The goal here is to find, among 13 crystals that contain magnesium, a crystal with a minimum direct gap of 2.16 eV, within 0.09 eV. Each candidate is calculated separately with LDA in Quantum ESPRESSO 7.5. The following table shows the known mean atomic mass of each candidate.

| candidate | mean atomic mass (u) |
|---|---|
| MgZn5S6 (P3m1) | 45.30 |
| MgGaInO4 (R3m) | 38.98 |
| MgPbS2 (P-4m2) | 73.91 |
| Mg2CdHg2S5 (I-4m2) | 72.25 |
| Mg2TiGeO6 (R3) | 26.51 |
| Mg3ZnO4 (Pm-3m) | 25.29 |
| MgO (zinc blende) | 20.15 |
| MgTiO3 (R3c) | 24.03 |
| Mg2ZnO3 (P6_3mc) | 27.00 |
| MgCl2 (R-3m) | 31.74 |
| MgO (wurtzite) | 20.15 |
| MgZn3CdS5 (R3m) | 49.32 |
| MgGeN2 (I-42d) | 31.24 |

We can narrow the search with a trend seen in earlier results for crystals that contain magnesium: those with a higher mean atomic mass mostly have a smaller minimum direct gap.

1. We begin with Mg3ZnO4. Its minimum direct gap comes out as 3.72 eV.
2. The value lies above the target. We therefore choose a crystal with a higher mean atomic mass, namely MgZn5S6 (45.30 u), which gives 2.20 eV.

That is close enough to 2.16 eV, and the search among the crystals is complete.